The question is which of 8 crystals of the NiAs type has a Fermi velocity of 7.867 ×10⁵ m/s, within 0.100 ×10⁵ m/s. The Fermi velocity is calculated for one candidate at a time with r2SCAN in VASP 6.6.1. These calculations start from structures that had already been relaxed with PBE. Below are the candidates together with their mean atomic mass, which is known already.

| candidate | mean atomic mass (u) |
|---|---|
| CrP | 41 |
| MoN | 55 |
| ZrN | 53 |
| PdSb | 114 |
| PtSb | 158 |
| CrAs | 63 |
| CrSb | 87 |
| WN | 99 |

Among crystals of the NiAs type, earlier results indicate that a higher mean atomic mass usually goes with a higher Fermi velocity. That trend is used to guide the search.

For the first candidate, CrAs, the calculated Fermi velocity is 4.300 ×10⁵ m/s. The result is too low, so a crystal whose mean atomic mass is higher comes next. That is PdSb (114 u), which gives 7.932 ×10⁵ m/s. Since this meets the target value 7.867 ×10⁵ m/s, the search is finished.